**Reaching a chosen volume per atom in MgCl2 (R-3m) by adjusting biaxial strain in the (0001) plane**

The question here concerns MgCl2 (R-3m): what biaxial strain in the (0001) plane brings its volume per atom to 22.400 Å³, give or take 0.060 Å³? Calculations with PBE+D2, carried out in Quantum ESPRESSO, provide the answer. In answering it, we can draw only on calculations at -1.2, 0, +1.2 and +2.4 %, the settings at which runs are possible.

We begin at 0 %, where the calculation yields 22.785 Å³. The result up to this point is too high. It is known that stretching a crystal usually gives it more volume, so the setting has to be shifted accordingly, and with -1.2 % the calculation gives 22.405 Å³. This lies within the tolerance of the target, so the search ends here.